At what share of Ga replaced by Al does the Debye temperature of Ga6SbAs3P2 (Cm) reach 395.9 K, within 2.0 K? This is determined by calculations with PET-MAD-S 1.6 in UPET. The runs are restricted to the settings 33.3, 50, 83.3 and 100 %. Intermediate values cannot be computed.

The search begins at 33.3 %, with a result of 351.1 K. The first value, obtained at the extreme setting, falls short of the target. Only one side is left open, and the next run, with 50 %, gives 361.5 K.

The direction was correct but the distance insufficient, so 83.3 % is tried next. It yields 380.3 K. The change was in the right direction but too small. A run further on, at 100 %, gives 394.6 K. The result lies within the tolerance of the target value, so the search is complete after four runs.

The runs described above are tabulated here in chronological order.

```
share replaced (%),elastic Debye temperature (K)
33.3,351.1
50,361.5
83.3,380.3
100,394.6
```